Here the search runs over 9 sheets that contain germanium: the aim is an effective electron mass of 1.060 mₑ, within 0.030 mₑ, and each candidate is calculated on its own with rev-vdW-DF2 in Quantum ESPRESSO 7.5.

Here are the candidates alongside their minimum direct gap, as found in earlier calculations.

```
candidate            form  minimum direct gap (eV)
GeI2             4 layers                      2.1
Ge2Sn2TeS3   single layer                      0.9
GeP              2 layers                      1.1
TlGeF3           2 layers                      3.6
Ge2PBr       single layer                      1.2
GeSiO3           2 layers                      3.8
GeH          single layer                      1.1
Ge2BiSb3Te8  single layer                      0.6
Ge2BrN           2 layers                      1.2
```

Previous results for sheets that contain germanium suggest a useful rule: where the minimum direct gap is larger, the effective electron mass is mostly larger too. The search makes use of this.

We start with TlGeF3, which gives 0.849 mₑ.

Since the value is below the target, a crystal with a larger minimum direct gap comes next. GeSiO3, whose minimum direct gap is 3.8 eV, yields 1.050 mₑ.

This crystal is the one the search set out to find.